# Finding the biaxial strain in the (001) plane at which MnFeNi3Pd3 (P-4m2) attains a chosen mean nearest-neighbour distance

At what biaxial strain in the (001) plane does MnFeNi3Pd3 (P-4m2) reach a mean nearest-neighbour distance of 2.5837 Å, within 0.0005 Å? I addressed this with a series of PET-OMat-S calculations in UPET 0.3.1. Calculations can be carried out only at the following settings: -1, -0.5, 0, +0.5 and +1 %.

The first run, at -0.5 %, gave 2.5809 Å.

It is known that stretching a crystal usually moves its atoms apart. As my value so far was too low, I moved to +0.5 %, where the calculation gave 2.5862 Å.

A straight line through the last two runs reaches the target at about +0.03 %. The nearest available setting is 0 %, which gave 2.5836 Å.

This is close enough to 2.5837 Å to fall within the tolerance, so no further runs were needed.